Which of 10 crystals that contain barium reaches an effective hole mass of 1.1 mₑ, within 0.1 mₑ? To answer this, the effective hole mass is computed with PBEsol in the unnamed code for one candidate at a time.

For each candidate, the minimum direct gap is known from previous calculations. The values are as follows.

| candidate | structure | minimum direct gap (eV) |
|---|---|---|
| BaCaTi2O6 | R3m | 2.312 |
| Ba3Ga2O6 | I4/mmm | 1.532 |
| BaSr3O4 | Pm-3m | 2.321 |
| BaCaH4 | Pmn2_1 | 2.876 |
| Ba3Hf2PbO9 | P4/mmm | 1.318 |
| Ba2Nb2O7 | C2/m | 4.379 |
| BaP | P-6m2 | 0.420 |
| Ba3In2Se3O3 | Imm2 | 0.477 |
| BaScBO3F2 | P-62c | 5.363 |
| Ba2SrS3 | Immm | 2.199 |

For crystals that contain barium, a larger minimum direct gap has mostly been found together with a larger effective hole mass in earlier results. The search uses this to decide which candidate to calculate next.

The search starts with BaScBO3F2, and the calculation gives 4.1 mₑ.

With the last result too high, Ba3Hf2PbO9 is chosen next for its smaller minimum direct gap of 1.318 eV. Its calculation gives 0.6 mₑ.

A straight line through the last two results puts the target at a minimum direct gap of about 1.896 eV. Of the remaining candidates, Ba2SrS3 comes closest with 2.199 eV, and it gives 0.5 mₑ.

For Ba2SrS3 the value moved away from the target, which the rule of thumb did not predict. The minimum direct gap therefore does not decide the outcome alone, and the search continues. With the last result too low, BaCaH4 is chosen next for its larger minimum direct gap of 2.876 eV. Its calculation gives 1.1 mₑ.

This crystal is therefore the one the search was looking for, and the search ends after four runs.